For W5Mo2 (Fmmm), we look for the strain along [010] under uniaxial stress that brings the volume per atom to 15.994 Å³, allowing a tolerance of 0.010 Å³. Each run is a calculation with r2SCAN in the unnamed code. We should keep in mind that runs can only be made at the following settings: 0, +1.2, +2.4 and +3.6 %.

The first run, at +1.2 %, gives 15.915 Å³. The value so far is too low. Since stretching a crystal usually gives it more volume, the next setting should lie on the side this indicates, and so we take +2.4 %, which gives 16.000 Å³. The result is close enough to the target of 15.994 Å³, and no further runs are needed.